# Identification of a crystal with a specified volume per atom among crystals that contain scandium

For 11 crystals that contain scandium, the task is to find one whose volume per atom equals 25.352 Å³ within 0.400 Å³, by calculating the volume per atom of single candidates in the unnamed code with PBEsol.

The candidates and their previously known mean atomic masses are as follows.

```
candidate             mean atomic mass (u)
Sc3Al3In5BN12 (P31m)                 40.37
Sc2GeTe2Se2 (C2)                     82.24
Sr2ScNbO6 (Pmm2)                     40.91
Sc3Ga2InN6 (C2/m)                    39.43
ScCuS2 (I-42d)                       43.16
ScAuO2 (R-3m)                        68.48
SrSc2NbO6 (R32)                      36.64
LuScF6 (P2/m)                        41.74
Sc2AlIn2N5 (R-3m)                    41.66
Sc2GaN3 (C2/c)                       33.61
YSc2GaN4 (I4/mmm)                    38.07
```

In earlier results for crystals that contain scandium, the mean atomic mass and the volume per atom mostly rise together: a higher mean atomic mass goes with a larger volume per atom. This trend is used in selecting the next candidate.

A first calculation for SrSc2NbO6 gave a volume per atom of 12.512 Å³.

Being below the target, the result points to a higher mean atomic mass. For Sc2GeTe2Se2 (mean atomic mass 82.24 u), the calculation gave 25.535 Å³.

The target of 25.352 Å³ is thereby met within the tolerance, and this crystal is identified as the one sought.